The question was which pressure brings the lattice parameter a of Ti2SnPbO6 (P4/mmm) to 3.94 Å, give or take 0.01 Å. I answered it with SevenNet-0 runs in SevenNet. Keep in mind that the settings are limited to 0, 3, 6 and 9 GPa.

The starting point was 9 GPa, which gave 3.90 Å. We are too low at this point. It is known that pressure usually shortens the lattice parameters. That points to 6 GPa, which gives 3.91 Å. Still short of the target, though the direction was right. I tried 0 GPa next. The result was 3.96 Å. A linear estimate from the last two runs puts the target near 2.4 GPa. I used 3 GPa, the closest setting available. The result was 3.94 Å. This lies within the tolerance of the target. The search took four runs.

For reference, this is the full list of runs in the order they were done.

```
pressure (GPa)	a (Å)
9	3.90
6	3.91
0	3.96
3	3.94
```